## Locating a crystal with a given substitution energy among phosphorus-doped crystals

Which of 11 phosphorus-doped crystals has a substitution energy of 1.611 eV, to within 0.090 eV? The substitution energy is calculated for one candidate at a time, with rev-vdW-DF2 in VASP.

The following table gives the change in volume per atom for each candidate, as found in earlier calculations.

```
candidate    crystal structure                                                               defect  change in volume (%)
HfReSe2S2                P-6m2  P-doped, +2.4% biaxial strain in the (0001) plane, cell of 24 atoms                  −1.6
ZrCl3                 P6_3/mcm                                            P-doped, cell of 24 atoms                   1.8
WMoTeSe3                  P3m1                                            P-doped, cell of 24 atoms                  −1.8
PtSn2Se2S4               P-3m1                                            P-doped, cell of 36 atoms                  −2.6
Mo4Te5S3                  P3m1                                            P-doped, cell of 36 atoms                  −1.7
TiMoTe3Se                 P3m1                                            P-doped, cell of 24 atoms                  −1.6
TaWS4                    P-6m2                                            P-doped, cell of 24 atoms                   0.1
GeBi2Sb2Te7              P-3m1                                            P-doped, cell of 36 atoms                  −2.0
AlClO                     Pmmn                                            P-doped, cell of 24 atoms                   5.5
WSeS                     P-6m2                                            P-doped, cell of 24 atoms                  −0.8
NbW2SnS8                 P-6m2                                            P-doped, cell of 36 atoms                   0.1
```

For phosphorus-doped crystals, previous calculations suggest that the change in volume per atom and the substitution energy tend to rise together. We choose the next candidate on that basis.

Our first candidate, P-doped TaWS4, gives 2.181 eV.

The result is above the target, so we move to a crystal with a smaller change in volume per atom. We choose P-doped WSeS (−0.8 %), which gives 1.633 eV.

P-doped WSeS meets the target with 1.633 eV, after two runs.